## Locating the biaxial strain in its plane at which WMoS4 (single layer) reached the desired band gap

The question was at which biaxial strain in its plane the band gap of WMoS4 (single layer) would reach 1.82 eV, within 0.01 eV. Calculations with RPBE in PySCF 2.15.1 were used to answer it. All structures used here had first been relaxed with PBE. No settings other than -1.5, -0.75, 0, +0.75 and +1.5 % could be used for the runs.

Starting at 0 %, the calculation gave 1.68 eV.

As the result lay below the target and the direction was not yet known, a second run was made at +1.5 %. This gave 1.34 eV.

By a linear estimate through the last two points, the target lay at about −0.62 %. At −0.75 %, the nearest setting that could be used, the result was 1.82 eV.

This result met the target of 1.82 eV within the tolerance, which ended the search after three runs.